The question was at which pressure the longitudinal speed of sound of Pb (fcc) reached 2.588 km/s, within 0.030 km/s. We answered it with PBEsol calculations in Quantum ESPRESSO. We could run the calculations at 0, 1, 2 and 4 GPa and at no other settings.

The search began at 0 GPa, which gave 2.361 km/s. The first run sat at the edge of the available settings, and its value came out too low. That left one side to search. 1 GPa came next and gave 2.443 km/s. The linear estimate from the last two runs was about 2.8 GPa. The nearest setting we could use was 2 GPa. There the value was 2.517 km/s. We had moved the right way, though not enough. A run at 4 GPa gave 2.651 km/s. No setting met the tolerance. The target of 2.588 km/s lay between the results of two neighbouring settings, 2 GPa and 4 GPa. Of the two, 4 GPa came closer, with 2.651 km/s. Joining the two results by a straight line gave about 3.1 GPa for the target.